The task is to find which of 10 crystals that contain chlorine reaches a density of 3.9 g/cm³ ±0.1 g/cm³. Candidates are run one by one with PBE in VASP 6.6.1. The mean atomic mass is already known for each candidate:

| candidate | structure | mean atomic mass (u) |
|---|---|---|
| AlCl | rock salt | 31.22 |
| Al2HCl | R-3m | 22.61 |
| SrCl2 | P6/mmm | 52.84 |
| Mg2Cl | P3_121 | 28.02 |
| Zr7Cl | Im-3m | 84.25 |
| Si5Cl | P6/mmm | 29.31 |
| KCl | P4_2/mmc | 37.27 |
| Si3Cl2 | P6mm | 31.03 |
| CdCl | I4_1/amd | 73.93 |
| TaCl3F | Immm | 61.26 |

For crystals that contain chlorine, previous calculations show mean atomic mass and density mostly rising together: a higher mean atomic mass, a higher density. The choice follows from that.

First up: SrCl2, giving 3.3 g/cm³. Too low. A higher mean atomic mass should help, so the next candidate is CdCl, with a mean atomic mass of 73.93 u. It gives 4.2 g/cm³. Linear estimate: the target sits at a mean atomic mass near 66.90 u. Of the remaining candidates, TaCl3F (61.26 u) is closest, giving 3.9 g/cm³. This crystal fits, so the search stops.